# How the biaxial strain in the (001) plane sets the density of TiAl6Mo (P4/mmm)

Using VASP with PBEsol, we search for the biaxial strain in the (001) plane at which the density of TiAl6Mo (P4/mmm) comes to 4.320 g/cm³ within 0.020 g/cm³. The choice is restricted to the settings -3.6, -2.4, -1.2 and 0 %, since runs are possible at these values only.

We start at 0 %, which gives 4.205 g/cm³.

So far the value is too low. Since stretching a crystal usually lowers its density, the next run moves to the side that this points to, with -1.2 %, and gives 4.286 g/cm³.

We are heading in the right direction but are not there yet. A run at -2.4 %, further along, gives 4.370 g/cm³.

This search finds no suitable setting. The closest result is 4.286 g/cm³, from -1.2 %, and it belongs to the neighbouring pair -2.4 % and -1.2 %, whose results lie on either side of the target of 4.320 g/cm³ without either being within the tolerance. A straight line between them reaches the target at roughly -1.7 %.